This section finds the biaxial strain in the (001) plane at which the volume per atom of ZrAl3 (I4/mmm) comes to 18.30 Å³, within 0.06 Å³, using calculations with PBE in VASP 6.6.1. Calculations are available only at 0, +1.5, +3 and +4.5 %.

The search begins at 0 %, which gives 17.47 Å³. The value found up to this point is too low. Stretching a crystal usually gives it more volume, so the search moves to +3 %, where the result is 18.28 Å³. Since the value is now within the tolerance, no further runs are needed. The search took two runs in all.